### Candidates among crystals of space group P4/nmm for a set elastic constant C13

We want a crystal among 8 crystals of space group P4/nmm whose elastic constant C13 is 39.6 GPa to within 1.0 GPa. Each candidate is calculated separately with rVV10 in the unnamed plane-wave code. Known volumes per atom from earlier calculations, one per candidate:

```
candidate  volume per atom (Å³)
TiNbSe                     19.2
GeO                        15.0
SnO                        18.7
SrCdPF                     20.6
GeSnO2                     16.8
CdPbPF                     20.9
CuO                        12.1
CaCdPF                     18.8
```

The choice follows a trend from earlier results for crystals of space group P4/nmm: where the volume per atom is larger, the elastic constant C13 is mostly higher as well. The first candidate is SnO, with an elastic constant C13 of 16.4 GPa. The last result is below the target, so CdPbPF follows, whose volume per atom of 20.9 Å³ is larger. It yields 39.8 GPa. CdPbPF gives 39.8 GPa and thus meets the target of 39.6 GPa.